Bismuth-doped crystals that contain tin with a given substitution energy

Which of 12 bismuth-doped crystals that contain tin has a substitution energy of 0.970 eV, within 0.090 eV? The substitution energy is calculated for one candidate at a time with PBE in VASP.

Earlier calculations give the following changes in volume per atom for the candidates.

<table>
<tr><th>candidate</th><th>crystal structure</th><th>defect</th><th>change in volume (%)</th></tr>
<tr><td>Sn2Pb3SeS4</td><td>Cm</td><td>Bi-doped, cell of 30 atoms</td><td>0.167</td></tr>
<tr><td>SnSe2</td><td>I4_1/amd</td><td>Bi-doped, cell of 24 atoms</td><td>1.302</td></tr>
<tr><td>SnO2</td><td>P4_2/mnm</td><td>Bi-doped, cell of 24 atoms</td><td>3.243</td></tr>
<tr><td>CdSnP2</td><td>R3m</td><td>Bi-doped, cell of 28 atoms</td><td>1.230</td></tr>
<tr><td>HfSnO4</td><td>Cmmm</td><td>Bi-doped, +1.6% biaxial strain in the (100) plane, cell of 24 atoms</td><td>1.548</td></tr>
<tr><td>HfTiNi2Sn2</td><td>Pmn2_1</td><td>Bi-doped, cell of 24 atoms</td><td>0.814</td></tr>
<tr><td>Si2Ge3Sn</td><td>I-4m2</td><td>Bi-doped, cell of 30 atoms</td><td>1.674</td></tr>
<tr><td>Si4GeSn3</td><td>P-43m</td><td>Bi-doped, cell of 32 atoms</td><td>2.743</td></tr>
<tr><td>SrSnO3</td><td>cubic perovskite</td><td>Bi-doped, cell of 40 atoms</td><td>2.767</td></tr>
<tr><td>SiGe2Sn3N8</td><td>Imm2</td><td>Bi-doped, cell of 28 atoms</td><td>4.596</td></tr>
<tr><td>SrSnN2</td><td>P4/nmm</td><td>Bi-doped, cell of 32 atoms</td><td>1.960</td></tr>
<tr><td>GeSn2Te2S</td><td>P3m1</td><td>Bi-doped, cell of 24 atoms</td><td>2.401</td></tr>
</table>

In earlier results for bismuth-doped crystals that contain tin, those with a larger change in volume per atom mostly showed a higher substitution energy. Candidates are chosen with this in mind.

The first candidate, Bi-doped HfSnO4, gives a substitution energy of 2.255 eV. The value is too high. Bi-doped Sn2Pb3SeS4 is calculated next, because its change in volume per atom of 0.167 % is smaller. The result is 0.674 eV. From the last two results, a linear estimate gives a change in volume per atom of about 0.426 %. The closest candidate left is Bi-doped HfTiNi2Sn2 (0.814 %), which gives 0.894 eV. This meets the target of 0.970 eV within the tolerance, so the crystal is the one looked for.